Volume per atom across crystals of space group R-3m: looking for a match

Goal: among 9 crystals of space group R-3m, one with a volume per atom of 36.29 Å³, within 1.00 Å³. I run PBE in VASP on the candidates one after the other.

I list the known mean atomic mass of every candidate here:

| candidate | mean atomic mass (u) |
|---|---|
| Fe5NiO8 | 33 |
| EuPbTe2 | 154 |
| ZrTa3C4 | 85 |
| CaSm | 95 |
| NaScF4 | 24 |
| SnPbCl4 | 78 |
| Tm2Fe12Co5 | 69 |
| YMn3Co | 63 |
| Co2Ni3O5 | 37 |

From what I have seen before for crystals of space group R-3m, the mean atomic mass and the volume per atom tend to rise together. I pick candidates on that basis.

Starting with ZrTa3C4, I get a volume per atom of 11.63 Å³. Too low. I moved to EuPbTe2, whose mean atomic mass is higher (154 u), and got 35.63 Å³. That matches 36.29 Å³ within tolerance, so I have my crystal.